For CoSn (P6/mmm), which pressure brings the density to 9.6 g/cm³, within 0.1 g/cm³? Each trial is a PBEsol calculation in VASP. The available settings are 0, 5, 10 and 20 GPa. There are no runs at any other setting.

Starting point: 0 GPa, which gives 9.0 g/cm³. We know that pressure raises the density. With the current value too low, that points to 5 GPa, and the run there gives 9.3 g/cm³.

A straight line through the last two runs reaches the target at about 10.0 GPa. The nearest available setting is 10 GPa, which gives 9.6 g/cm³. That is close enough to 9.6 g/cm³, within the tolerance, so the search ends after three runs.